## Finding a crystal with a specified density among crystals of space group P6_3/mmc that contain calcium

Among 12 crystals of space group P6_3/mmc that contain calcium, one with a density of 1.630 g/cm³ (within 0.200 g/cm³) is sought. Candidates are calculated one after the other with PBEsol in VASP.

The mean atomic mass is already known for every candidate and is listed below.

| candidate | mean atomic mass (u) |
|---|---|
| CaMg2 | 29.6 |
| Ca | 40.1 |
| CaIn2 | 89.9 |
| CaAuAs | 104.0 |
| CaHgAs | 105.2 |
| CaMoN2 | 41.0 |
| CaSe | 59.5 |
| CaRuO3 | 37.8 |
| CaCuSb | 75.1 |
| CaCuAs | 59.5 |
| CaAgAs | 74.3 |
| CaTe | 83.8 |

Among crystals of space group P6_3/mmc that contain calcium, mean atomic mass and density mostly rise together according to earlier results. This trend was used to pick the next candidate. Starting with CaCuAs, a value of 5.099 g/cm³ is found. Too high a value is obtained, so the search moves to a lower mean atomic mass. CaRuO3, at 37.8 u, gives 5.356 g/cm³. With CaRuO3, the value moved away from the target, which the rule of thumb did not predict. Mean atomic mass therefore does not account for everything, and more candidates are tried. As the result is above the target, CaMg2 was chosen next for its lower mean atomic mass (29.6 u). This gives 1.778 g/cm³. This crystal is thus the one that was sought, found after three runs.